# Finding the biaxial strain in its plane that gives Mo2Se3S (single layer) the minimum direct gap I want

The question is at which biaxial strain in its plane the minimum direct gap of Mo2Se3S (single layer) reaches 2.75 eV, within 0.02 eV, and PBE0@PBE calculations in GPAW 26.7.0 are used to find it. These calculations start from structures that had already been relaxed with r2SCAN. The calculations can only be done at -1.5, -0.75, 0, +0.75 and +1.5 %, not at values in between.

A first calculation at 0 % comes out at 2.68 eV. The result lies below the target, and a second run at +1.5 % is needed to see which way the value moves. It comes out at 2.51 eV. Following a linear estimate based on the last two runs, the target lies near −0.62 %. The nearest available choice, −0.75 %, gives 2.76 eV. That is within the tolerance of the target, so the search stops here.

Putting the runs together in the order they were made gives the following table.

| strain (%) | minimum direct gap (eV) |
|---|---|
| 0 | 2.68 |
| 1.5 | 2.51 |
| −0.75 | 2.76 |